Target minimum direct gap within crystals that contain germanium

Which of 13 crystals that contain germanium has a minimum direct gap of 1.210 eV, within 0.090 eV? The minimum direct gap is calculated with PBE+D3(BJ) in Quantum ESPRESSO, one candidate at a time.

The mean nearest-neighbour distance of each candidate, known from earlier calculations:

| candidate | mean nearest-neighbour distance (Å) |
|---|---|
| GeO2 (P6_222) | 1.7481 |
| Si3GeO8 (Cmmm) | 1.7851 |
| GeSiC2 (I-42d) | 1.9090 |
| RbGeBr3 (cubic perovskite) | 2.9638 |
| GeSnP2 (R3m) | 2.3962 |
| BaGeCO (P3m1) | 2.0941 |
| GeC (wurtzite) | 1.9771 |
| GeO2 (P4_2/nmc) | 1.7884 |
| CdGeCl2O2 (Pmm2) | 2.1364 |
| GeC (P6_3mc) | 1.9788 |
| GeO2 (rutile) | 1.8946 |
| GeS2 (P4_2/nmc) | 2.2512 |
| GeSnS4 (P2/m) | 2.4631 |

Guide for crystals that contain germanium, from earlier results: a larger mean nearest-neighbour distance mostly comes with a smaller minimum direct gap.

GeSiC2 is run first and yields 1.542 eV. The result exceeds the target, so the search moves to a larger mean nearest-neighbour distance: GeC (P6_3mc) (1.9788 Å) yields 3.218 eV. For GeC (P6_3mc), the result moved away from the target. Mean nearest-neighbour distance does not tell the whole story, so the search continues. We're above the target, so we pick GeSnS4, whose mean nearest-neighbour distance of 2.4631 Å is larger. That gives 1.049 eV. Joining the last two results by a straight line points to a mean nearest-neighbour distance of about 2.4272 Å. Among the rest, GeSnP2, at 2.3962 Å, is closest. Its result is 0.909 eV. GeSnP2 goes the wrong way despite its mean nearest-neighbour distance. Other factors count too, and the search continues. To bring the value up, GeS2 follows, whose mean nearest-neighbour distance of 2.2512 Å is smaller. Result: 1.248 eV. Target met: GeS2 gives 1.248 eV, after five runs.